Goal: among 12 crystals that contain carbon, find one with a density of 10.19 g/cm³ (tolerance 0.40 g/cm³). Each candidate is calculated separately in the unnamed code at the PBE level.

The mean atomic mass, already known, is listed for each candidate:

| candidate | structure | mean atomic mass (u) |
|---|---|---|
| CaC | P-3m1 | 26 |
| LuC | Amm2 | 93 |
| NaEuC4 | I4/mmm | 37 |
| Si2C | antifluorite | 23 |
| BeC | P6_3/mmc | 11 |
| Ti2C5 | P4mm | 22 |
| SiC | Pm-3n | 20 |
| Si2C | F-43m | 23 |
| WC | zinc blende | 98 |
| Ru2C | Pnnm | 71 |
| TaWC2 | R-3m | 97 |
| HfC3 | P6_3/mmc | 54 |

For crystals that contain carbon, earlier results link a higher mean atomic mass with a higher density in most cases. Candidates are picked with this in mind.

For Si2C (antifluorite), taken first, the density is 2.94 g/cm³. The result lies below the target. The next candidate therefore has a higher mean atomic mass: Ru2C, at 71 u, which gives 10.31 g/cm³. Close enough to 10.19 g/cm³, so this crystal is the answer. Stopped after two runs.